Selecting among crystals that contain beryllium by band gap

Among 10 crystals that contain beryllium, we searched for one with a band gap of 1.087 eV, within 0.040 eV, calculating the band gap with LDA in ABINIT for one candidate at a time. The formation energy of each candidate, known from earlier calculations, is listed below.

| candidate | structure | formation energy (eV/atom) |
|---|---|---|
| BeAl | WC type | 0.357 |
| MgBeSe2 | P3m1 | −0.927 |
| Be2HgS3 | P3m1 | −0.765 |
| ZnBe2Cu3 | P-3m1 | −0.084 |
| LiBeAs | P4/nmm | −0.521 |
| BeAl | R-3m | 0.274 |
| LiBeSb | P4/nmm | −0.245 |
| LiBeP | P4/nmm | −0.624 |
| BeAl | CsCl type | 0.310 |
| BePd2 | I4/mmm | −0.524 |

Earlier results for crystals that contain beryllium showed that those with a higher formation energy mostly had a smaller band gap. This trend guided the choice of candidates. First, 0.000 eV was obtained for ZnBe2Cu3. To raise the result, we selected LiBeP, whose formation energy of −0.624 eV/atom was lower, and obtained 1.035 eV. The last two results, joined by a straight line, pointed to a formation energy of about −0.651 eV/atom. Among those left, Be2HgS3 was closest at −0.765 eV/atom, and it gave 1.111 eV. This value fell within the tolerance, so the crystal was accepted and the search was concluded.